## Search of crystals that contain tungsten for a given transverse speed of sound

Among 15 crystals that contain tungsten, one with a transverse speed of sound of 4.26 km/s, within 0.09 km/s, is sought. Candidates are calculated one at a time with PET-OMat-S in UPET. The volume per atom of each candidate is known from earlier calculations:

```
candidate     structure  volume per atom (Å³)
Ta2WMoC4           Amm2                  11.0
WSnO5                Cc                  12.6
AlWC2             P-6m2                  11.7
Cr2WSi6            C222                  12.5
Ti2NiW           P4/mmm                  14.9
Co4CuIrWMo           Pm                  12.4
V5W2N7            P-6m2                   9.2
VAl2Fe4W         P4/mmm                  12.1
VWN2               Imm2                   9.5
CrW2MoN4           P3m1                   9.8
Co3W3Si2GeSn         Pm                  14.8
TaWCN              Pmm2                  10.8
HfCrWN3            P3m1                  10.2
Ti3W5               R32                  16.4
Ta2WCN2              Pm                  11.5
```

The choice is guided by earlier results for crystals that contain tungsten: where the volume per atom is larger, the transverse speed of sound is mostly lower.

The search starts with V5W2N7, whose transverse speed of sound comes out as 4.89 km/s. This is too high, so a crystal with a larger volume per atom comes next: TaWCN, with 10.8 Å³. It gives 4.05 km/s. By a straight line through the last two results, the target lies at a volume per atom of about 10.4 Å³. HfCrWN3 (10.2 Å³) is nearest and yields 2.78 km/s. HfCrWN3 moved the result away from the target, so the volume per atom is not the only factor. The search continues. Since the value is too low, the search moves to a smaller volume per atom: VWN2 (9.5 Å³), giving 4.28 km/s. The value falls inside the tolerance, so the search stops with this crystal.